Locating the biaxial strain in the (0001) plane at which AlSb (wurtzite) attains a given mean nearest-neighbour distance

For AlSb (wurtzite), the question is which biaxial strain in the (0001) plane brings the mean nearest-neighbour distance to 2.7005 Å, within 0.0010 Å. This is answered by calculations with SevenNet-l3i5 in SevenNet. Runs are limited to -0.5, 0, +0.5 and +1 %, and no intermediate settings are available.

A first calculation is made at 0 % and gives 2.6941 Å.
So far the value is too low. It is known that stretching a crystal usually moves its atoms apart. The search therefore moves to +0.5 %, which gives 2.7010 Å.
At +0.5 % we obtain 2.7010 Å, which meets the target. In total, two runs were needed.
An interpolation between the runs places the exact value of 2.7005 Å at about +0.464 %.